### Tuning the minimum direct gap of SnS2 (CdI2 type) by adjusting the biaxial strain in the (0001) plane

At what biaxial strain in the (0001) plane does the minimum direct gap of SnS2 (CdI2 type) reach 1.48 eV, to within 0.02 eV? Calculations with LDA in VASP answer the question. The calculations can only be run at a fixed set of settings, however: -1, -0.5, 0, +0.5 and +1 %.

The opening run is made at 0 % and returns 1.61 eV. That is too high, and a single run does not show which way to go, so a second is made at -0.5 %. It gives 1.75 eV. On a straight line through the last two points, the target falls at about +0.46 %. The closest setting we can use is +0.5 %, and it yields 1.47 eV. Close enough to the target of 1.48 eV, that result ends the search.